Crystals that contain phosphorus screened for a target minimum optical phonon frequency

Target: minimum optical phonon frequency of 86.2 cm⁻¹, within 4.0 cm⁻¹, among 13 crystals that contain phosphorus. Method r2SCAN, program VASP, one candidate per run. Earlier calculations give the mean nearest-neighbour distance of all candidates. They are collected in the following table.

```
candidate          mean nearest-neighbour distance (Å)
B4P3N (P-43m)                                     1.79
RbCdP (P4/nmm)                                    2.98
GaIn2Sb2P (I-4m2)                                 2.63
InTlP2 (R3m)                                      2.57
Al2InAsP2 (Imm2)                                  2.41
Al2SbP (P3m1)                                     2.45
Ga3SbAsP (P3m1)                                   2.44
AlInAsP (Pmm2)                                    2.45
Mg2VGaP4 (I-4)                                    2.35
Ga2InAsP2 (I-4m2)                                 2.42
BaCdPF (P4/nmm)                                   2.68
InCdPS (R3m)                                      2.54
B4SbAsP2 (Pmm2)                                   2.03
```

The selection was guided by earlier results for crystals that contain phosphorus, according to which those with a larger mean nearest-neighbour distance mostly have a lower minimum optical phonon frequency. Starting with Ga3SbAsP, a minimum optical phonon frequency of 50.6 cm⁻¹ is obtained. The value falls short of the target. A smaller mean nearest-neighbour distance is chosen, that of Mg2VGaP4 (2.35 Å), giving 94.7 cm⁻¹. The target corresponds, by a straight line through the two latest results, to a mean nearest-neighbour distance of about 2.37 Å. Al2InAsP2 is closest at 2.41 Å. It gives 86.6 cm⁻¹. This crystal is the one sought, and the search ends here.